Screening crystals of space group Cmmm for a given maximum zone-centre phonon frequency without LO shift

The aim is to find which of 11 crystals of space group Cmmm has a maximum zone-centre phonon frequency without LO shift of 371.03 cm⁻¹, within 10.00 cm⁻¹. The maximum zone-centre phonon frequency without LO shift is calculated with PET-OMat-S in UPET 0.3.1, one candidate at a time. For each candidate, the volume per atom has already been calculated. These values are given in the table that follows.

```
candidate    volume per atom (Å³)
MnCu5                      12.197
CaCd2S3                    25.139
ZrHf2TaN4                  11.512
MoTeO4                     13.267
Al6CuPt3Rh2                14.107
HfMo2N                     14.555
NiCuF4                     11.559
TiTaSi2                    15.418
TiW                        16.222
VMoSi2                     13.739
Ag2Ir3Ru5                  14.717
```

In earlier results for crystals of space group Cmmm, those with a larger volume per atom mostly had a lower maximum zone-centre phonon frequency without LO shift. The search relies on this trend when choosing candidates.

Starting with TiW, the search obtains a maximum zone-centre phonon frequency without LO shift of 210.80 cm⁻¹. Because the last result is too low, the search moves to a crystal with a smaller volume per atom, namely NiCuF4 (11.559 Å³). The result is 482.15 cm⁻¹. Drawing a straight line through the two most recent results points to a volume per atom near 13.469 Å³. Among the crystals left, MoTeO4, at 13.267 Å³, is nearest, and its result is 614.72 cm⁻¹. The calculation for MoTeO4 does not follow the expected trend and takes the result further from the target. This indicates that more than the volume per atom is involved, and the search carries on. Because the last result is too high, the search moves to a crystal with a larger volume per atom, namely TiTaSi2 (15.418 Å³). The result is 377.47 cm⁻¹. Since this result is within the tolerance of the target value, the search among the candidates is complete.